Selecting from crystals that contain phosphorus by Young's modulus

We have 14 crystals that contain phosphorus and want one with a Young's modulus of 92 GPa, within 4 GPa. The Young's modulus is calculated for one candidate at a time, with PBEsol using the unnamed code. Earlier calculations already give the mean nearest-neighbour distance of each candidate, as listed in the table below.

```
candidate             mean nearest-neighbour distance (Å)
AlIn3P3N (P3m1)                                     2.341
Na4Mg4SbP3 (Cm)                                     2.674
Sr2Ti2P2OF2 (I4/mmm)                                2.326
Ga5AsP4 (I-4)                                       2.363
Al5GaAs3P3 (Cm)                                     2.390
TaVMoP3 (P-6)                                       2.415
In5Sb3P2 (R3m)                                      2.656
ZnGeP2 (I-42d)                                      2.336
Na7Ag2P3 (C2/m)                                     2.570
In3AsPN (P3m1)                                      2.375
GaInAsP (Pmm2)                                      2.472
Ga4In3P7 (R3m)                                      2.393
Al2In4Sb3P3 (Cm)                                    2.563
Ga6P5N (Cm)                                         2.119
```

Since earlier results for crystals that contain phosphorus show that a larger mean nearest-neighbour distance mostly goes with a lower Young's modulus, we can use the mean nearest-neighbour distance to guide the choice.

For the first candidate, Ga5AsP4, the Young's modulus is 127 GPa. This is too high, so a crystal with a larger mean nearest-neighbour distance comes next: TaVMoP3, with 2.415 Å. It gives 334 GPa. Here the result for TaVMoP3 went the wrong way, against what the rule of thumb suggests. The mean nearest-neighbour distance is therefore not all that counts. We continue with the search. To lower the result, the search moves to a larger mean nearest-neighbour distance, choosing Na4Mg4SbP3 (2.674 Å). Its result is 39 GPa. Joining the last two results with a straight line points to a mean nearest-neighbour distance near 2.627 Å. The closest remaining candidate is In5Sb3P2, at 2.656 Å, which yields 58 GPa. Below the target: a smaller mean nearest-neighbour distance is needed, and Na7Ag2P3, at 2.570 Å, gives 19 GPa. With Na7Ag2P3, the value moved away from the target rather than towards it. The mean nearest-neighbour distance alone does not decide the outcome, so the search goes on. As the value falls short of the target, a crystal with a smaller mean nearest-neighbour distance is chosen next. This is GaInAsP, at 2.472 Å, and the result is 93 GPa. This crystal therefore meets the target, and the search stops after six runs.